Here is the question. At which biaxial strain in the (001) plane does the band gap of Ga3InO6 (Cm) reach 1.44 eV, within 0.01 eV? We answer it with PBE calculations in VASP. There are runs at 0, +0.5, +1 and +1.5 %. Those are the only settings we can use.

We start at +1 %. The result is 1.52 eV. We are above the target. To learn which way to move, we run at +0.5 %. The result is 1.59 eV. A linear estimate from the last two points puts the target near +1.57 %. We run at +1.5 %, the closest available setting. That gives 1.44 eV. That is close enough to the target. The search took three runs.